### The share of Al replaced by Ga at which LiAlS2 (P-4m2) reaches a target maximum zone-centre vibration frequency

At which share of Al replaced by Ga does the maximum zone-centre vibration frequency of LiAlS2 (P-4m2) come to 491.03 cm⁻¹, within 3.00 cm⁻¹? We determine this with PBE+D3(BJ) in the unnamed code. The available settings are 0, 33.3, 66.7 and 100 %, and no others.

The first run, at 66.7 %, gives 532.46 cm⁻¹. The result exceeds the target, but one run alone does not indicate the direction. A second run at 100 % gives 492.20 cm⁻¹. The result meets the target within the tolerance, and the search stops after two runs.